The target is an ionisation energy of 4.6 eV, with a tolerance of 0.1 eV. We compute candidates from 10 films that contain bismuth one after the other, using PBE in SIESTA. We first relax all structures with PBEsol and then run the calculations on them.

We take the band gap of each candidate from earlier calculations and collect it in the table below.

| candidate | crystal structure | film | band gap (eV) |
|---|---|---|---|
| NbBiTe4(100) | Pmn2_1 | 3.8 Å | 1.4 |
| Ba2Bi2Se3O2(010) | C2/m | 4.2 Å | 2.4 |
| GaInBi2(11-20) | P3m1 | 6.9 Å | 0.3 |
| Li2NbBiO6(11-20) | R-3 | 7.8 Å | 1.0 |
| BiSb(11-20) | R3m | 8.9 Å | 0.2 |
| BiVO4(001) | I4_1/a | 8.7 Å | 2.0 |
| Bi2SeO2(101) | I4/mmm | 11.1 Å | 1.4 |
| Al2Ga4BiSbP4(11-20) | – | 8 Å, Bi at the surface | 0.9 |
| Lu2Tl5Bi3Te10(11-20) | – | 11 Å, Lu at the surface | 0.4 |
| Sc2Tl5Bi3Te10(11-20) | – | 11 Å, Sc at the surface | 0.5 |

Earlier results indicate that, among films that contain bismuth, the ionisation energy is mostly higher when the band gap is larger. We let this guide the search. For NbBiTe4(100), the first candidate, we obtain an ionisation energy of 5.3 eV. This is too high, so we take a crystal with a smaller band gap next: Al2Ga4BiSbP4(11-20), whose band gap is 0.9 eV. It gives 4.6 eV. The value meets the target of 4.6 eV within the tolerance, so this crystal is the one we want.